Which share of Rh replaced by Ag yields a mean nearest-neighbour distance of 2.6636 Å (within 0.0080 Å) for Rh (fcc)? We answer with LDA calculations in GPAW. The set of possible settings consists of 0, 25, 75 and 100 % and nothing in between.

The first run, at 100 %, gives 2.8285 Å.
We start at the end of the available settings, and the value comes out too high. The remaining settings all lie on one side, so we take 25 % next and find 2.7032 Å.
The last two runs, joined by a straight line, reach the target near 1 %. The run at 0 %, the nearest setting, returns 2.6587 Å.
The result meets the target 2.6636 Å within the tolerance, and we stop here after three runs.